### Matching a target band gap within crystals of three elements

Task: among 10 crystals of three elements, find one with a band gap of 1.423 eV, within 0.100 eV. I compute one candidate at a time, using RPBE in PySCF 2.15.1. The structures were relaxed beforehand with LDA. I already have the mean atomic mass for each candidate. It is listed here:

```
candidate         structure  mean atomic mass (u)
Pb3TeS2                Cmmm                   136
CdSiAs2                P3m1                    73
Al2SbP3                P3m1                    45
BiSeI                  Pnma                   138
Pb3TeS2                Cmcm                   136
SrTiO3     cubic perovskite                    37
Al2InP3                P3m1                    44
SrTiO3                 P4mm                    37
AlInO3                  R3c                    38
AlGaO3                  R3c                    29
```

I rely on a trend seen in earlier results for crystals of three elements: a higher mean atomic mass usually means a smaller band gap.

The first calculation, for SrTiO3 (cubic perovskite), gives 1.917 eV. Too high. Moving to a higher mean atomic mass, the next choice is Al2SbP3 (45 u), which yields 0.000 eV. The last two results, joined by a straight line, point to a mean atomic mass of about 39 u. I pick AlInO3, at 38 u, and get 2.801 eV. A linear estimate gives a mean atomic mass of about 41 u. Among the remaining candidates, Al2InP3 is closest with 44 u. It gives 1.382 eV. This crystal fits, which ends the search.